# Screening crystals of space group R-3m for a given effective hole mass

Using LDA+U in VASP, we calculate the effective hole mass of 8 crystals of space group R-3m one by one until a value of 0.34 mₑ, within 0.03 mₑ, is found. Structural relaxation had been carried out with r2SCAN before the present calculations. The minimum direct gap of each candidate is known from earlier calculations and is listed below.

| candidate | minimum direct gap (eV) |
|---|---|
| TaCuN2 | 1.18 |
| HfTiO4 | 2.41 |
| HfSiO4 | 1.57 |
| HfSnO4 | 2.70 |
| TaAgN2 | 1.12 |
| ZrHfO4 | 3.52 |
| LiTaN2 | 1.79 |
| MgZnO2 | 2.75 |

Earlier results for crystals of space group R-3m show that those with a larger minimum direct gap mostly have a larger effective hole mass. This guides the choice of candidates. The calculation begins with HfTiO4 and yields 0.66 mₑ. Being above the target, the result calls for a smaller minimum direct gap. The next candidate, HfSiO4 at 1.57 eV, gives 0.93 mₑ. Against the rule of thumb, HfSiO4 leads away from the target, indicating that the minimum direct gap alone does not decide the result. We continue the search. Being above the target, the result calls for a smaller minimum direct gap. The next candidate, TaAgN2 at 1.12 eV, gives 0.32 mₑ. This matches the target of 0.34 mₑ, so the search ends with this crystal.